The task is to find the thickness of a film with (110) faces at which the mean nearest-neighbour distance of ZrRu (CsCl type) reaches 2.736 Å, within 0.006 Å. We answer it with PBEsol calculations in the unnamed plane-wave code. Here the available settings are 4.6, 9.1, 13.7 and 18.3 Å, and results exist for no others.

At 9.1 Å, the first run gives a value of 2.720 Å.

Since the result is too low and a single point gives no direction, a second run at 13.7 Å is needed. It yields 2.738 Å.

That is close enough to the target, and the search is complete after two runs.